# Screening crystals that contain lead for a chosen value of effective electron mass

The task is to find which of 9 crystals that contain lead has an effective electron mass of 0.846 mₑ, within 0.020 mₑ. The effective electron mass is calculated for one candidate at a time, with PBEsol in VASP 6.6.1. The following table gives the minimum direct gap of every candidate, as found in earlier calculations.

| candidate | minimum direct gap (eV) |
|---|---|
| KScPb2S6 (Amm2) | 0.51 |
| CdPb2Te2Se (P3m1) | 1.30 |
| Zn5PbTe6 (P3m1) | 1.12 |
| SiPb6O8 (F-43m) | 2.31 |
| CdPb3Se3S (R3m) | 0.34 |
| Rb2SnPbIBr5 (Pmmm) | 0.60 |
| KPb2IO6 (Fm-3m) | 2.28 |
| TiSnPb2O6 (R3m) | 2.66 |
| SrPt2PbO6 (P-6m2) | 1.43 |

Within crystals that contain lead, those with a larger minimum direct gap have in earlier results mostly shown a larger effective electron mass, so the minimum direct gap serves as a guide when choosing among the candidates.

We start with KScPb2S6 and obtain an effective electron mass of 0.457 mₑ.

The result is too low, so we pick KPb2IO6, which has a larger minimum direct gap of 2.28 eV. Its calculation gives 0.376 mₑ.

Contrary to the rule of thumb, KPb2IO6 takes us further from the target. The minimum direct gap evidently does not decide everything, and we go on from here. Since the result is below the target, we turn to a crystal with a larger minimum direct gap, namely TiSnPb2O6 (2.66 eV). It gives 0.850 mₑ.

This is the crystal we were looking for, so the search ends here after three runs.